Target: a strain normal to the plane of −2.367 % for AlP (zinc blende), within 0.200 %. Setting varied: biaxial strain in the (001) plane. Each run is calculated with MACE-MPA-0 in MACE. Only the settings -2, -1, +1 and +2 % are supported for runs.

At −1 %, the first run yields 1.175 %.

The result is too high, and because a crystal that is stretched in a plane usually gets thinner across it, the search moves to +2 %. This run gives −2.461 %.

That lies within the tolerance, which ends the search.